We look for the pressure that brings the mean nearest-neighbour distance of RbVCrO6 (Imma) to 1.904 Å, within 0.001 Å, using LDA calculations in the unnamed plane-wave code. We can compute the crystal only at 0, 2, 4 and 6 GPa.

The first run, at 2 GPa, gives 1.917 Å.

The current value is too high. It is known that pressure usually brings the atoms closer together, so the search shifts to 4 GPa and finds 1.910 Å.

A linear estimate from the last two results points to about 5.7 GPa. We run the closest setting, 6 GPa, and get 1.904 Å.

That is within the tolerance, so the search stops here.